Question: at which biaxial strain in the (0001) plane does the band gap of AlSb (wurtzite) come to 1.256 eV, within 0.020 eV? I answer it with G0W0@PBE calculations in VASP 6.6.1. The geometries come from an earlier LDA relaxation. I have no settings other than 0, +0.75, +1.5 and +2.25 % to work with.

First run, at 0 %: 1.665 eV. Since the first run sat at an extreme setting and gave too high a value, only one direction is left to search. The next run used +1.5 %. It gave 1.443 eV. The last two points, joined by a straight line, put the target near +2.76 %. Closest available: +2.25 %. It gives 1.250 eV. That meets the target of 1.256 eV, and I end the search.